We next determine the biaxial strain in the (100) plane that gives Nb2AsP (Imm2) a mean nearest-neighbour distance of 2.536 Å, within 0.001 Å, through a series of PBEsol calculations in Quantum ESPRESSO 7.5. Runs are available at -1, 0, +1 and +2 % and at no other settings.

The first run, at +1 %, gives 2.549 Å. The value so far is too high. Since stretching a crystal usually moves its atoms apart, the next run moved to 0 %, which gave 2.542 Å. From a straight line through the last pair of results, the target should be reached near -0.9 %. The nearest setting available to us is -1 %, and it yields 2.536 Å. This meets the target of 2.536 Å within the tolerance, which concludes the search.